## Biaxial strain in the (010) plane needed to reach a target minimum direct gap in YScAl2N4 (P2/m)

At which biaxial strain in the (010) plane does the minimum direct gap of YScAl2N4 (P2/m) reach 0.47 eV, within 0.01 eV? This is answered here by calculations with PBEsol in Quantum ESPRESSO 7.5. The runs were limited to -4.5, -3, -1.5 and 0 %, and any answer has to be chosen from among these settings.

We begin at -4.5 %, where the calculation gives 0.35 eV.

Run one used an extreme setting and fell short of the target. With only one direction left to try, -3 % came next and gave 0.47 eV.

Since this lies within the tolerance, the search is finished.